Our question is this: which biaxial strain in the (001) plane brings the maximum zone-centre phonon frequency without LO shift of WO3 (ReO3 type) to 604 cm⁻¹, to within 2 cm⁻¹? To find out, we run calculations with PBEsol in VASP 6.6.1. For this question, the runs are limited to -1, -0.5, 0, +0.5 and +1 %. Other settings cannot be computed here.

At 0 %, the first calculation gives 583 cm⁻¹.

That is too low, and one run alone does not tell us which way to go, so we make a second run at -1 %. It gives 628 cm⁻¹.

A linear estimate based on the last two runs points to about -0.47 %. At -0.5 %, the nearest available setting, the result is 605 cm⁻¹.

This result is within the tolerance, and we are done after three runs.